We look for a minimum direct gap of 2.106 eV, to within 0.070 eV, among 8 films with (100) faces, calculating the candidates one by one with LDA in CP2K 2026.2.

For each candidate, the mean nearest-neighbour distance is available from previous calculations and is listed below.

```
candidate,crystal structure,film,mean nearest-neighbour distance (Å)
TiO2(100),–,"14 Å, O at the surface",1.8547
BSbO4(100),I-4,9.6 Å,1.5215
GaInSeS(100),Pmn2_1,5.8 Å,2.3605
Al3AsP2(100),Pmn2_1,9.9 Å,2.3422
Sc2GeS4(100),I-4m2,7.8 Å,2.4365
GePbTe2(100),–,"12 Å, Pb at the surface",2.8812
HgSO4(100),Pmn2_1,6.6 Å,1.6084
Al2O3(100),C2/m,11.6 Å,1.7719
```

Within films with (100) faces, earlier results show the mean nearest-neighbour distances and minimum direct gaps mostly moving in opposite directions, with a larger mean nearest-neighbour distance usually meaning a smaller minimum direct gap. This is what guides our choice.

Sc2GeS4(100) goes first, with a minimum direct gap of 0.976 eV. The result is below the target, so we pick a crystal with a smaller mean nearest-neighbour distance. TiO2(100), at 1.8547 Å, gives 2.103 eV. The value agrees with the target within the tolerance, and the search is complete after two runs.